### The share of Si replaced by C at which Si3GeSn2N8 (Pm) attains a given mean nearest-neighbour distance

At what share of Si replaced by C does the mean nearest-neighbour distance of Si3GeSn2N8 (Pm) come to 1.639 Å, within 0.010 Å? This is settled by calculations with PET-OMat-S+D3(BJ) in UPET 0.3.1. Runs could be performed at 0, 33.3, 66.7 and 100 % and at no other settings.

A first calculation at 100 % gives 1.595 Å. The value from the first run, made at an extreme setting, lies below the target. With the search thus confined to one side, 33.3 % follows and gives 1.715 Å. A linear estimate from the last two runs puts the target near 76 %. The closest setting available is 66.7 %, which gives 1.640 Å. With this value inside the tolerance, no further runs are needed.